Calculations with PBE in the unnamed plane-wave code are used to locate the share of Ta replaced by Nb at which the bulk modulus of TaC (rock salt) reaches 325 GPa to within 1 GPa. Runs are limited to 0, 25, 50, 75 and 100 %, and no intermediate settings are available.

A first calculation is made at 50 % and gives 313 GPa. This is too low, and a single run does not show which way to go, so a second run is made at 75 %. It gives 307 GPa. This step went in the wrong direction. A run at 25 %, on the other side, gives 319 GPa. The direction was correct, but the step was not large enough, so a run at 0 % follows. It yields 325 GPa. The result is within the tolerance of the target value, so no further runs are needed.